# Screening sheets that contain bromine by ionisation energy

We search 10 sheets that contain bromine for an ionisation energy of 5.8 eV within 0.1 eV, computing one candidate at a time with r2SCAN+D3(BJ) in GPAW.

For each candidate we already know the band gap from previous calculations, as the table shows.

| candidate | form | band gap (eV) |
|---|---|---|
| NbS2Br2 | 2 layers | 1.820 |
| CdGeBr6 | single layer | 1.872 |
| AuBr | 3 layers | 1.897 |
| ZrPbBr6 | single layer | 3.038 |
| NbSeSBr2 | 2 layers | 1.347 |
| ZnCdBr2Cl2 | single layer | 4.226 |
| SbBr3 | 4 layers | 2.951 |
| Mg4I5Br3 | single layer | 4.423 |
| BiBr3 | 2 layers | 3.226 |
| MoTe4Br | single layer | 1.293 |

Among sheets that contain bromine, those with a larger band gap mostly have a higher ionisation energy in earlier results, and this guides our choice.

For BiBr3, the first candidate, you obtain 7.4 eV. To bring the value down, you take MoTe4Br, with a smaller band gap (1.293 eV), and obtain 5.3 eV. A straight line through the two latest results reaches the target at a band gap of about 1.753 eV. The best match left is NbS2Br2 (1.820 eV), and it yields 5.8 eV. The value is close enough to 5.8 eV, so this crystal is the answer.